Tuning the volume per atom of ZrCu2P2 (P-3m1) by changing the biaxial strain in the (0001) plane

The task: find the biaxial strain in the (0001) plane at which ZrCu2P2 (P-3m1) has a volume per atom of 14.90 Å³, give or take 0.02 Å³. Calculations with PBEsol, run in VASP, will answer it. In this tutorial, the only settings we can run are -0.8, 0, +0.8 and +1.6 %.

At 0 %, the first run comes out at 15.04 Å³.

So far the value is too high. Since stretching a crystal usually gives it more volume, the next setting should lie on the side this points to, so we try -0.8 %. It gives 14.89 Å³. This result is close enough to the target of 14.90 Å³, and the search stops here after two runs.